The aim is to find, among 8 crystals of two elements, one whose volume per atom comes to 21.89 Å³, within 0.70 Å³. I ran OLYP in GPAW for one candidate at a time.

Each candidate is listed below with its mean atomic mass, known in advance.

| candidate | mean atomic mass (u) |
|---|---|
| GaAs (wurtzite) | 72.32 |
| CdS (wurtzite) | 72.23 |
| SiC (wurtzite) | 20.05 |
| InAs (wurtzite) | 94.87 |
| GaP (wurtzite) | 50.35 |
| SnO2 (rutile) | 50.24 |
| SiC (P6_3mc) | 20.05 |
| GaN (wurtzite) | 41.87 |

For crystals of two elements, the earlier data suggest a pattern: the mean atomic mass and the volume per atom mostly rise together. So when I needed a larger volume per atom, I looked at candidates with a higher mean atomic mass.

I calculated SiC (P6_3mc) first. The result was 10.49 Å³. Too low. I picked GaP next, with a higher mean atomic mass of 50.35 u, and obtained 21.61 Å³. That matches the target of 21.89 Å³ within the tolerance, which makes this crystal the one sought. The search took two runs.